**Finding a target Young's modulus in crystals that contain tin**

The task is to find, among 11 crystals that contain tin, a crystal with a Young's modulus of 58 GPa, give or take 5 GPa. We compute the candidates one by one with PET-MAD-S 1.6 in UPET. Earlier calculations give the volume per atom of each candidate. They are listed below.

```
candidate	volume per atom (Å³)
TiPdSn (half-Heusler)	19.6
LiSn2As2 (R-3m)	23.5
Cs2SnI6 (Fm-3m)	44.9
Cd2SnPb2Se5 (R3m)	26.3
GeSn14C (F-43m)	31.6
Sn2SeS (R-3m)	26.0
KSn2AsBr2 (P-6m2)	31.0
InCuSn (R-3m)	21.5
GeSn5C4 (Imm2)	17.9
MgSnN2 (P3m1)	14.1
ZrPdSn (half-Heusler)	21.4
```

Earlier results show a trend for crystals that contain tin. A larger volume per atom usually comes with a lower Young's modulus. We choose candidates with this in mind.

The first candidate is Sn2SeS. Its Young's modulus comes out as 69 GPa. The value is above the target. We move to a larger volume per atom and try Cd2SnPb2Se5 (26.3 Å³), which gives 58 GPa. This is the crystal we wanted. We stop here.